Screening of crystals with the rock-salt structure for a target Fermi velocity

For 9 crystals with the rock-salt structure, the Fermi velocity is computed one by one with LDA using SIESTA, until a value of 8.59 ×10⁵ m/s within 0.10 ×10⁵ m/s is found. Values of the mean nearest-neighbour distance are available for all candidates from earlier calculations. They are set out in the following table.

| candidate | mean nearest-neighbour distance (Å) |
|---|---|
| MoN | 2.1406 |
| HgS | 2.7046 |
| HgO | 2.3912 |
| TiN | 2.0921 |
| YSe | 2.8301 |
| HgTe | 2.9472 |
| InAs | 2.8201 |
| HgSe | 2.8105 |
| NbS | 2.4866 |

For crystals with the rock-salt structure, a higher Fermi velocity has mostly been found together with a larger mean nearest-neighbour distance in earlier results, and candidates are chosen on this basis.

For HgS, the first candidate, a Fermi velocity of 5.71 ×10⁵ m/s is calculated. Since the result is too low, a larger mean nearest-neighbour distance is required. The candidate HgTe (2.9472 Å) gives 8.53 ×10⁵ m/s. The crystal looked for is thus identified, its result matching the target of 8.59 ×10⁵ m/s.